Among 13 films that contain oxygen, the search is for one with an ionisation energy of 7.23 eV within 0.10 eV, using PBE calculations in VASP 6.6.1, one candidate at a time. From earlier calculations, the mean nearest-neighbour distances of the candidates are as follows.

| candidate | crystal structure | film | mean nearest-neighbour distance (Å) |
|---|---|---|---|
| MgZn2CdO4(010) | Cm | 6.8 Å | 1.961 |
| Mg2Zn3O5(100) | C2/m | 3.4 Å | 1.998 |
| MgZnO2(11-20) | P-6m2 | 8.8 Å | 1.990 |
| NaTaO3(001) | Pnma | 11.1 Å | 2.007 |
| CsNa2BO3(100) | Pmmn | 8.8 Å | 1.906 |
| La3LuO6(11-20) | P3m1 | 5.8 Å | 2.211 |
| NaCuO2(100) | C2/m | 11.5 Å | 1.984 |
| TaAlO4(110) | C2/m | 7.2 Å | 1.802 |
| GdVO4(110) | I4_1/amd | 5.1 Å | 1.817 |
| Ag2CO3(001) | P2_1/m | 15.0 Å | 1.589 |
| LiBO2(110) | I-42d | 6.0 Å | 1.536 |
| ScInCu2O4(11-20) | P-3m1 | 5.0 Å | 1.897 |
| Cu2O(111) | Pn-3m | 7.4 Å | 1.859 |

In earlier results for films that contain oxygen, the ionisation energy is mostly lower where the mean nearest-neighbour distance is larger. This is used to choose the next candidate. The search opens with MgZn2CdO4(010), which gives 5.85 eV. With the result too low, TaAlO4(110) is chosen for its smaller mean nearest-neighbour distance of 1.802 Å. It yields 7.19 eV. Here the search stops, since this crystal meets the target within the tolerance.